This entry records a search for the strain along [110] under uniaxial stress at which CdS (zinc blende) has an effective hole mass of 0.527 mₑ, to within 0.004 mₑ. All runs use mTASK in VASP. All calculations start from geometries relaxed with HSE06. Only the settings 0, +1, +2 and +3 % were available for the calculations.

The first run, at 0 %, gave 0.443 mₑ. Because the first run was made at the extreme setting and its result was too low, the search can proceed in one direction only. The run at +1 % followed and gave 0.446 mₑ.

Since the last step did not go far enough, +3 % was tried next. The result was 0.525 mₑ. This result falls within the accepted tolerance around the target of 0.527 mₑ. No further setting was tested.